The aim is to find the share of Ti replaced by Zr that gives Ti2PTe2 (single layer) a mean nearest-neighbour distance of 2.571 Å, within 0.007 Å. This is worked out with a series of calculations using PBEsol in GPAW. The possible settings are 0, 25, 50, 75 and 100 %. Runs at other values are not an option.

At 25 %, the first calculation comes out at 2.595 Å. The value is above the target, and it is not yet clear which way the setting should change. At 75 % the result is 2.660 Å. A linear estimate from the last two runs points to about 7 %. The nearest setting we can use is 0 %, and it gives 2.572 Å. With this result inside the tolerance, the search is complete after three runs.

The following table gathers the runs from start to finish, in the order they were made.

| share replaced (%) | mean nearest-neighbour distance (Å) |
|---|---|
| 25 | 2.595 |
| 75 | 2.660 |
| 0 | 2.572 |